Setting the lattice parameter a of AgW3 (Cmmm) by adjusting the pressure

The task is to find the pressure that brings the lattice parameter a of AgW3 (Cmmm) to 3.174 Å within 0.001 Å. I use PBEsol in SIESTA for each run. Only the following settings can be computed: 0, 1.5, 3 and 4.5 GPa.

My first calculation is at 0 GPa, and the result is 3.187 Å. So far the value is too high. From physics, pressure usually shortens the lattice parameters. I therefore continue with 1.5 GPa, and the result is 3.183 Å. A linear estimate from the last two runs puts the target at about 4.9 GPa. I use the nearest setting, 4.5 GPa, and obtain 3.174 Å. That is close enough to the target of 3.174 Å, and I stop.